**Dependence of the uniaxial stress of Ru11Mo (R32) on strain along [1-100] under uniaxial stress**

A target uniaxial stress of 2.6 GPa, with a tolerance of 0.5 GPa, is set for Ru11Mo (R32). The required strain along [1-100] under uniaxial stress is located by calculations with PBE in Quantum ESPRESSO 7.5. Only the settings -1, -0.5, +0.5 and +1 % are available for runs.

A first run is made at -0.5 % and gives -2.4 GPa. Because more stretching needs more tensile stress, and the value so far is too low, the search was moved to +0.5 %. A value of 2.3 GPa was found. The result at +0.5 %, 2.3 GPa, is within the tolerance, so +0.5 % is taken as the answer.